Finding the strain along [100] under uniaxial stress that gives In2SbAs (C222) the density we want

For In2SbAs (C222), we look for the strain along [100] under uniaxial stress that brings the density to 6.831 g/cm³, within 0.007 g/cm³. Each run uses PET-OMat-S in UPET. The settings we can actually compute are -1.5, -1, -0.5 and 0 %, and that is the full list.

At 0 %, our first calculation gives 6.816 g/cm³.

Right now we are too low. Here the physics helps: stretching a crystal usually lowers its density. That points us to −1 %, which gives 6.883 g/cm³.

Since −1 % and 0 % bracket the target, we go to −0.5 %, between the two, and get 6.849 g/cm³.

We end up stuck between −0.5 % and 0 %. They are neighbours, and 6.831 g/cm³ lies between their results, yet neither is within the tolerance. 0 % comes closest with 6.816 g/cm³. A straight line between the two puts the target at roughly −0.23 %.